# Locating a required band gap among crystals that contain selenium

The question is which of 12 crystals that contain selenium has a band gap of 1.071 eV, within 0.100 eV. The band gap is calculated for one candidate at a time with WC in FLEUR. Prior to these calculations, the structures had been relaxed with PBEsol.

For all candidates, the mean atomic mass is available beforehand, as listed below.

```json
[
  {"candidate": "Cd4TeSe2S", "structure": "Pmm2", "mean atomic mass (u)": 95.9},
  {"candidate": "Sn2SeS", "structure": "Pmm2", "mean atomic mass (u)": 87.1},
  {"candidate": "Li3TlTe2Se", "structure": "P4/mmm", "mean atomic mass (u)": 79.9},
  {"candidate": "Ga4Ge2SeS", "structure": "I-4", "mean atomic mass (u)": 66.9},
  {"candidate": "BeSe", "structure": "zinc blende", "mean atomic mass (u)": 44.0},
  {"candidate": "MgSe", "structure": "rock salt", "mean atomic mass (u)": 51.6},
  {"candidate": "ZnCd3Se3S", "structure": "Amm2", "mean atomic mass (u)": 83.9},
  {"candidate": "CuSe", "structure": "zinc blende", "mean atomic mass (u)": 71.3},
  {"candidate": "ZnHgSe2", "structure": "P3m1", "mean atomic mass (u)": 106.0},
  {"candidate": "Sn3SeS2", "structure": "P-3m1", "mean atomic mass (u)": 83.2},
  {"candidate": "Ca4SeO3", "structure": "Pm-3m", "mean atomic mass (u)": 35.9},
  {"candidate": "AgBiSe2", "structure": "P4/mmm", "mean atomic mass (u)": 118.7}
]
```

Among crystals that contain selenium, earlier results indicate that a higher mean atomic mass mostly goes with a smaller band gap. The search uses this as a guide. Beginning with Ca4SeO3, the calculation yields a band gap of 2.622 eV. Because the result lies above the target, the choice falls on a crystal with a higher mean atomic mass, namely CuSe (71.3 u). The calculated value is 0.000 eV. A straight line through the last two results puts the target at a mean atomic mass of about 56.8 u. Of the remaining candidates, MgSe comes closest (51.6 u), and it gives 1.811 eV. On a linear estimate from the last two results, the target corresponds to a mean atomic mass of about 59.6 u. The nearest remaining candidate is Ga4Ge2SeS, with 66.9 u. It gives 0.371 eV. No remaining candidate has a mean atomic mass in the range indicated by the search, from 51.6 u to 66.9 u, and the search is therefore closed. That range follows from the results so far together with the rule applied throughout. Of the crystals computed, Ga4Ge2SeS came closest, with 0.371 eV.